**The lattice parameter c of ZrC (NiAs type) as a function of pressure: locating the target**

The question for ZrC (NiAs type) is at which pressure its lattice parameter c reaches 5.19 Å, within 0.01 Å. We are answering it with PBE calculations in GPAW. The available settings are 0, 5, 10 and 15 GPa, and nothing in between can be run.

At 0 GPa, the starting point, the result is 5.27 Å.
Our current value is too high, and pressure usually shortens the lattice parameters. That tells us which side to search, so the next setting was 10 GPa, giving 5.19 Å.
That is within the tolerance, so the search ends here after two runs.